# Which of the crystals of four elements has the wanted electronic permittivity

Which of 8 crystals of four elements has an electronic permittivity of 11.546, within 0.200? The electronic permittivity is calculated for one candidate at a time, with PBEsol in VASP.

Earlier calculations report the minimum direct gap for all candidates. The values are collected in the following table.

```
candidate	minimum direct gap (eV)
LuTaGe2O6 (Fm-3m)	1.45
RbAg2PS4 (I-42m)	1.72
RbNaI2O8 (R-3m)	2.23
YAl2InN4 (P2/m)	1.51
SiGeSn2O8 (Cmmm)	1.40
Al2BSbAs2 (Imm2)	1.32
Mg2SiSnO6 (Cm)	2.27
Ba2ZnWO6 (Fm-3m)	3.11
```

For crystals of four elements, earlier results link the minimum direct gap and the electronic permittivity. A larger minimum direct gap mostly means a lower electronic permittivity. The choice of candidates follows this rule.

The search begins with Ba2ZnWO6. Its electronic permittivity is 4.989. Too low. A crystal with a smaller minimum direct gap is next. RbAg2PS4 has 1.72 eV and gives 6.259. This is too low, so the next candidate has a smaller minimum direct gap: SiGeSn2O8, with 1.40 eV. It gives 4.353. The result for SiGeSn2O8 moved away from the target, against the rule of thumb. So the minimum direct gap is not all that counts. The search goes on. Since the value is too low, we move to a smaller minimum direct gap. The candidate is Al2BSbAs2 (1.32 eV), which gives 11.474. This crystal is the one we looked for. The search ends here.